**Screening of sheets that contain chlorine for electron affinity**

Which of 13 sheets that contain chlorine has an electron affinity of 2.27 eV, within 0.10 eV? The electron affinity is calculated for one candidate at a time with PBE+D3(BJ) in the unnamed code.

For each candidate, the band gap from earlier calculations is as follows.

```
candidate                              form  band gap (eV)
LuYCl6                         single layer          5.077
Re3Se4Cl                       single layer          1.169
LiBiBr2Cl2                     single layer          3.051
MgCdCl4                            3 layers          4.037
CdCl2                              4 layers          3.599
Zr2TiSnN4Cl4                       2 layers          1.347
NiCl2                              2 layers          1.112
MgCl2         parallel, Cl over a deeper Cl          5.899
CuCl2                          single layer          0.241
GaTeCl                         single layer          2.306
PdPtCl4                            2 layers          1.075
AlCl3                              3 layers          5.238
NaNbCl6                        single layer          2.311
```

Candidates are selected according to a trend among sheets that contain chlorine: earlier results show that a larger band gap mostly goes with a smaller electron affinity.

Starting with AlCl3, the result is 2.55 eV. Too high, so the search turns to a larger band gap, choosing MgCl2 (5.899 eV), which gives 2.29 eV. This crystal is therefore the one sought, and the search ends.